This search looks for the pressure that gives SiGeO4 (P6_3mc) a lattice parameter c of 8.526 Å. The tolerance is 0.020 Å. Each run uses PET-OMAD-S in UPET. Only 0, 5, 10 and 20 GPa can be used. Other settings are not available for runs.

The search starts at 0 GPa. The result is 8.863 Å.

So far the result is too high. Since pressure usually shortens the lattice parameters, the search moves to 5 GPa. That run gives 8.760 Å.

The last two runs define a straight line. It meets the target near 16.4 GPa. The run is made at 20 GPa, the nearest setting, and gives 8.518 Å.

This is within the tolerance. The search ends.